Among 13 crystals of three elements, one with a Young's modulus of 99.18 GPa, within 8.00 GPa, was sought. The Young's modulus was calculated for one candidate at a time with UPET at the PET-OMAD-S level. From earlier calculations, the following values of mean nearest-neighbour distance are available for the candidates.

| candidate | mean nearest-neighbour distance (Å) |
|---|---|
| Ta6VC7 (Immm) | 2.18 |
| Sr2FeH6 (Fm-3m) | 1.83 |
| Al3P2N (P3m1) | 2.13 |
| KScO2 (R-3m) | 2.28 |
| MgCd2S3 (Imm2) | 2.47 |
| InAu2Bi3 (P4/mmm) | 3.14 |
| InCu2Au (P-3m1) | 2.67 |
| AlCuPt2 (P4/mmm) | 2.64 |
| Al3InP4 (R3m) | 2.38 |
| CuAg3Br4 (Pm-3m) | 2.80 |
| GaAl3As4 (P-43m) | 2.46 |
| NaAlGe (half-Heusler) | 2.73 |
| Sr2BrN (R-3m) | 2.76 |

Earlier results for crystals of three elements show that those with a larger mean nearest-neighbour distance mostly have a lower Young's modulus. This is used to guide the choice of candidates. For MgCd2S3, calculated first, the result was 45.50 GPa. The value falls short of the target. Accordingly, KScO2, whose mean nearest-neighbour distance is smaller at 2.28 Å, was calculated next and yielded 158.60 GPa. A linear estimate from the last two results indicated a mean nearest-neighbour distance of about 2.38 Å. The nearest remaining candidate, Al3InP4 (2.38 Å), yielded 97.23 GPa. This crystal is therefore the one that was sought, and the search is ended.